Screening of crystals of space group Fm-3m that contain oxygen for a target effective electron mass

Calculations with PBEsol in FLEUR MaX-R8.1 were run one candidate at a time to find which of 10 crystals of space group Fm-3m that contain oxygen gives an effective electron mass of 0.62 mₑ within 0.02 mₑ. All calculations used structures previously relaxed at the r2SCAN level. From earlier calculations, the minimum direct gap was available for every candidate:

| candidate | minimum direct gap (eV) |
|---|---|
| Mg2TaAlO6 | 1.651 |
| ScTaSn2O6 | 1.783 |
| LaTaSn2O6 | 1.189 |
| Ba2ZrTiO6 | 2.339 |
| Ba2TaAlO6 | 3.605 |
| Sr2SiGeO6 | 1.331 |
| HfTiPb2O6 | 2.464 |
| Ba2TaAsO6 | 2.299 |
| Ca2TaAlO6 | 3.589 |
| Ca2SiGeO6 | 2.168 |

The candidates were ordered using a trend found in earlier results for crystals of space group Fm-3m that contain oxygen: those with a larger minimum direct gap mostly had a larger effective electron mass.

1. The initial candidate, ScTaSn2O6, yielded an effective electron mass of 0.25 mₑ.
2. The value was below the target. HfTiPb2O6 followed, with a larger minimum direct gap of 2.464 eV, and yielded 0.79 mₑ.
3. A linear estimate from the last two results placed the target near a minimum direct gap of 2.250 eV. The closest remaining candidate, Ba2TaAsO6 at 2.299 eV, returned 0.63 mₑ.

The requirement was met, and no further crystals were examined.